For MgZnTe2 (P3m1), the share of Te replaced by Se is varied until the mean nearest-neighbour distance comes to 2.4809 Å, within 0.0040 Å. The calculations use PBEsol in ABINIT 10.8.3. Calculations are limited to 0, 16.7, 83.3 and 100 %.

The first run, at 16.7 %, gives 2.6121 Å. Since one run cannot show the direction, and the value is above the target, the next run is at 100 %. It yields 2.4737 Å.

The target is bracketed by 16.7 % and 100 %. Running at 83.3 %, in between, gives 2.4915 Å. No setting meets the tolerance. 83.3 % and 100 % are neighbours and bracket the target of 2.4809 Å, but neither result is close enough. The closest is 100 %, with 2.4737 Å. Linear interpolation between the two reaches 2.4809 Å at about 93 %.